This experiment searches 9 gallium vacancies for a defect formation energy of 7.68 eV, with a tolerance of 0.20 eV. The defect formation energy of each candidate is obtained separately with PET-OMat-S+D3(BJ) in UPET. The candidates and their maximum shift of a host atom, as obtained in earlier calculations, are set out below.

| candidate | crystal structure | defect | max. shift of a host atom (Å) |
|---|---|---|---|
| Ga5SbAsP3 | R3m | Ga vacancy (site 5 of 5), cell of 29 atoms | 2.08 |
| GaAlN2 | Cm | Ga vacancy (site 2 of 3), cell of 23 atoms | 0.18 |
| Ga3InTeSe3 | P3m1 | Ga vacancy (next to 1 Ga and 3 Se), −0.75% biaxial strain in the (0001) plane, cell of 31 atoms | 2.29 |
| Al2GaAs3 | P3m1 | Ga vacancy, +1% biaxial strain in the (0001) plane, cell of 53 atoms | 0.34 |
| GaIn2N3 | P3m1 | Ga vacancy (site 1 of 2), cell of 35 atoms | 0.62 |
| GaInAg2Se4 | I-4 | Ga vacancy, cell of 31 atoms | 0.41 |
| Ga2SeS | P-3m1 | Ga vacancy (site 4 of 4), cell of 47 atoms | 1.22 |
| GaIn3Se4 | P3m1 | Ga vacancy (site 2 of 2), cell of 47 atoms | 1.23 |
| GaCuI4 | I-4 | Ga vacancy, cell of 29 atoms | 0.50 |

Within gallium vacancies, the maximum shift of a host atom and the defect formation energy have so far tended to move in opposite directions, those with a larger maximum shift of a host atom mostly having a lower defect formation energy. This informs the selection.

1. The first candidate is the Ga vacancy in Ga3InTeSe3, and its defect formation energy comes out at 1.40 eV.
2. Since the value lies below the target, the Ga vacancy in GaAlN2 is chosen for its smaller maximum shift of a host atom of 0.18 Å. Its result is 7.64 eV.

The crystal sought has thus been found, and the search is complete.